## Memo: which of the crystals of space group R3m meets the wanted isotopically pure lattice thermal conductivity at 300 K

This memo covers a search through 11 crystals of space group R3m for an isotopically pure lattice thermal conductivity at 300 K of 31.8 W/(m K), with a tolerance of 2.0 W/(m K). I run PET-MAD-S 1.6 calculations in UPET 0.3.1 on one candidate at a time.

Known values of the mean atomic mass for all candidates:

| candidate | mean atomic mass (u) |
|---|---|
| Al5Sb3P2 | 56.21 |
| AlBN2 | 16.45 |
| ScAlN2 | 24.99 |
| MgZnO2 | 30.42 |
| In7Sb6As | 114.94 |
| InAlSb2 | 96.33 |
| Al2GaIn2As5 | 72.79 |
| ScInN2 | 46.95 |
| GaAl3As4 | 56.29 |
| ZnBeS2 | 34.63 |
| Al5As3P2 | 42.16 |

Earlier results for crystals of space group R3m show that those with a higher mean atomic mass mostly have a lower isotopically pure lattice thermal conductivity at 300 K. This relation guides the choice among the candidates. The first calculation, for Al2GaIn2As5, gives an isotopically pure lattice thermal conductivity at 300 K of 18.8 W/(m K). That is too low, so the next candidate should have a lower mean atomic mass. I chose Al5Sb3P2, whose mean atomic mass is 56.21 u. It gives 24.6 W/(m K). Linear estimate from the last two results: a mean atomic mass of about 35.63 u. Nearest remaining candidate: ZnBeS2, with 34.63 u. Result: 31.1 W/(m K). This crystal meets the criterion, so I stopped after three runs.